### Determination of the strain along [100] under uniaxial stress required for a target volume per atom in AlGa2InAs4 (Pm)

The strain along [100] under uniaxial stress at which the volume per atom of AlGa2InAs4 (Pm) reaches 24.97 Å³, within 0.02 Å³, was determined from PET-OMat-S calculations performed with UPET. Runs can be performed only at the settings -1.5, -0.75, 0, +0.75 and +1.5 %, and no intermediate values are accessible.

At 0 %, a value of 25.16 Å³ was obtained.

The value obtained so far was too high. Since stretching a crystal usually gives it more volume, the search moved to -0.75 %, which gave 25.07 Å³.

A linear estimate from the previous two runs suggests -1.58 %. Accordingly, -1.5 % was chosen as the nearest available setting, yielding 24.97 Å³.

The target of 24.97 Å³ is thus met within the tolerance, and the search was concluded after three runs.